# A target mean nearest-neighbour distance among crystals of space group P3m1 that contain sulfur

Which of these 12 crystals of space group P3m1 that contain sulfur reaches a mean nearest-neighbour distance of 2.5779 Å, within 0.0100 Å? We find out by running PET-MAD-S 1.6+D3(BJ) in UPET 0.3.1 on one candidate after another. The table below gives the mean atomic mass of each candidate, which is known beforehand.

| candidate | mean atomic mass (u) |
|---|---|
| In4TeSeS2 | 91 |
| ZrHf2Se2S4 | 82 |
| Cd3TeSeS | 96 |
| Ga8Te2Se5S | 77 |
| Ga3In5Se6S2 | 83 |
| Mo4Se3S5 | 65 |
| Hf5Se4S6 | 93 |
| GeSeS | 61 |
| SiSeS | 46 |
| GaInSeS | 74 |
| Ga3InS4 | 57 |
| SnSeS | 77 |

For crystals of space group P3m1 that contain sulfur, earlier results suggest a simple rule: a higher mean atomic mass mostly means a larger mean nearest-neighbour distance. We follow it here. Our first calculation, for SiSeS, gives 2.3679 Å. Below the target, so we choose ZrHf2Se2S4, whose mean atomic mass of 82 u is higher, and obtain 2.5764 Å. This is the crystal we were looking for, found after two runs.